Goal: among 14 crystals of three elements, find one whose formation energy is -1.474 eV/atom within 0.100 eV/atom. Method: LDA calculations in SIESTA 5.4.2, one candidate after another. Earlier calculations give the mean nearest-neighbour distance of each candidate, as listed below.

| candidate | mean nearest-neighbour distance (Å) |
|---|---|
| MgAgF3 (cubic perovskite) | 2.077 |
| ZnAgF3 (cubic perovskite) | 2.120 |
| ZrSi3C4 (P3m1) | 1.919 |
| WAsI (P-6m2) | 2.669 |
| Mg2GaPt (F-43m) | 2.730 |
| TiNb3O8 (Immm) | 1.985 |
| Ni3Ag3Sn2 (P-4m2) | 2.642 |
| CdSn5O6 (Pmm2) | 2.186 |
| IrWO5 (Amm2) | 1.879 |
| Sc2Ge2O7 (C2/m) | 1.811 |
| Nb2W3Mo3 (R-3m) | 2.730 |
| Pt2TeSe3 (P2/m) | 2.555 |
| TiSnF6 (Fm-3m) | 1.920 |
| GePb8C7 (P3m1) | 2.316 |

The choice is guided by earlier results for crystals of three elements. In these, the crystals with a larger mean nearest-neighbour distance mostly also have a higher formation energy.

Candidate 1 is IrWO5, with a calculated formation energy of -1.775 eV/atom. The result is below the target. The next choice is a crystal with a larger mean nearest-neighbour distance: TiSnF6, at 1.920 Å. It gives -3.226 eV/atom. The result for TiSnF6 moved away from the target, against the rule of thumb. So the mean nearest-neighbour distance does not decide everything. The search continues. To raise the result, we choose a larger mean nearest-neighbour distance. The candidate GePb8C7 (2.316 Å) gives 1.413 eV/atom. Linear estimate from the last two results: mean nearest-neighbour distance about 2.070 Å. The nearest remaining candidate, MgAgF3 at 2.077 Å, gives -2.850 eV/atom. From the last two results, a straight line points to a mean nearest-neighbour distance near 2.154 Å. CdSn5O6 is nearest among those left, with 2.186 Å, and gives -1.437 eV/atom. This result is within the tolerance, so this is the crystal being sought.